The goal is a density of states near the Fermi level of 0.499 states/eV per atom, within 0.030 states/eV per atom. The candidates are 11 crystals that contain titanium. We compute them one by one using PBE in CP2K 2026.2.

First, the known values. Earlier calculations give each candidate's volume per atom, as listed here.

```
candidate	volume per atom (Å³)
TiAl2Ni2W (Imm2)	13.498
TiVSi4 (Amm2)	13.771
TiRuSi2 (Pmn2_1)	14.086
Ti3Pb (P6_3/mmc)	18.852
Ti3CoPd2Ge3 (Amm2)	15.282
TiNbC (R3m)	13.709
Ti2CN (R3m)	12.631
HfTiNbN3 (Imm2)	10.720
TiMo3 (R-3m)	15.863
Ti2SiC (R-3m)	13.129
TiC (P6_3/mmc)	12.161
```

Earlier results for crystals that contain titanium show a trend. Those with a larger volume per atom mostly have a higher density of states near the Fermi level. We use this to guide the choice.

The search begins with TiC. Its density of states near the Fermi level is 0.126 states/eV per atom.

We fell short. So we pick Ti3CoPd2Ge3, which has a larger volume per atom of 15.282 Å³. The result is 0.775 states/eV per atom.

Draw a straight line through the last two results. It puts the target at a volume per atom of about 13.955 Å³. Of the crystals left, TiRuSi2 comes nearest, at 14.086 Å³. It gives 0.636 states/eV per atom.

Fit a line through the two latest results. It suggests a volume per atom of roughly 12.907 Å³. Among the rest, Ti2SiC is closest with 13.129 Å³. That gives 0.485 states/eV per atom.

This meets 0.499 states/eV per atom within the tolerance. So the search has found its crystal.